Search over biaxial strain in the (100) plane for Ga2Ru (Fddd). Target minimum optical phonon frequency: 78.41 cm⁻¹ ± 0.80 cm⁻¹. Method r2SCAN, program unnamed. Only -2, -1, 0, +1 and +2 % are open for calculation.

First run at -1 % gives 74.16 cm⁻¹. The value is below target. To find the direction, a second run at -2 % gives 68.21 cm⁻¹. Drawing a line through the last two results gives about -0.3 %. At 0 % the result is 78.71 cm⁻¹. Close enough to the target of 78.41 cm⁻¹. Search finished.